Which pressure brings the longitudinal speed of sound of Rh (fcc) to 7.109 km/s, give or take 0.030 km/s? The calculations below, done with PBEsol in VASP, settle it. Settings other than 0, 5, 10, 15 and 20 GPa could not be run, so only those values are covered.

A first run at 0 GPa yields 6.475 km/s. With the first run at the end of the range already too low, the search could only move one way. Running 5 GPa gave 6.654 km/s.

From a linear estimate through the last two runs, the target should be near 17.7 GPa. The closest available setting, 20 GPa, gives 7.119 km/s. That is within tolerance of the target, so the search stops here.